### Search for the pressure that gives Te3SeO12 (P4/m) a target mean nearest-neighbour distance

Target: a mean nearest-neighbour distance of 1.828 Å for Te3SeO12 (P4/m), within 0.002 Å, reached by adjusting the pressure. Each run is a PBEsol calculation in the unnamed code. No settings other than 0, 2.5, 5 and 10 GPa are available for runs.

At 0 GPa, the first result is 1.860 Å.

So far the result is too high. It is known that pressure usually brings the atoms closer together. The next setting was therefore 2.5 GPa, which gave 1.852 Å.

A straight line through the last two runs reaches the target at about 10.0 GPa. The nearest available setting, 10 GPa, gives 1.829 Å.

This result lies within the tolerance, so no further runs are needed. Total: three runs.